For Ti3Mo (Fm-3m), the biaxial strain in the (001) plane is adjusted until the calculated volume per atom lies within 0.010 Å³ of 17.345 Å³. All runs use EAM in LAMMPS 22 Jul 2025. Calculations are available only at the following settings: 0, +0.75, +1.5 and +2.25 %.

The search begins at 0 %, where the value obtained is 17.176 Å³. It is known that stretching a crystal usually gives it more volume. With the present value too low, the next run uses +1.5 % and gives 17.343 Å³. The deviation from 17.345 Å³ is within the tolerance. The search is complete after two runs.